**Adjusting the pressure to set the lattice parameter c of TaSi (P6_3/mmc)**

Let us ask at what pressure the lattice parameter c of TaSi (P6_3/mmc) equals 4.906 Å, allowing a tolerance of 0.002 Å. The answer comes from calculations with LDA, made in GPAW 26.7.0. Calculations are available only at the following settings: 0, 1.5, 3 and 4.5 GPa.

At 0 GPa, the starting point, the result is 4.921 Å.

It helps here to recall that pressure usually shortens the lattice parameters. The value obtained so far is too high, so the next run uses 1.5 GPa, on the side this indicates, and yields 4.907 Å.

This lies within the tolerance of the target, so the search ends after two runs.